ZrPtSe4 (P2/c): adjusting the biaxial strain in the (100) plane to obtain a set band gap

This search looked for the biaxial strain in the (100) plane that gave ZrPtSe4 (P2/c) a band gap of 0.347 eV, within 0.009 eV. The band gap was calculated with rev-vdW-DF2, using CP2K. Before these calculations, all structures had been relaxed with PBE+D3(BJ). The only settings at which runs could be carried out were -1, -0.5, 0, +0.5 and +1 %.

At 0 %, the first calculation gave 0.303 eV. The value was below the target. Since one run could not show the direction, a second run was made at +0.5 %, which gave 0.262 eV. A linear estimate based on the last two runs gave about -0.54 %. The run at the nearest available setting, -0.5 %, gave 0.346 eV. Since this lay within the tolerance, no further runs were needed, and three runs had been made in total.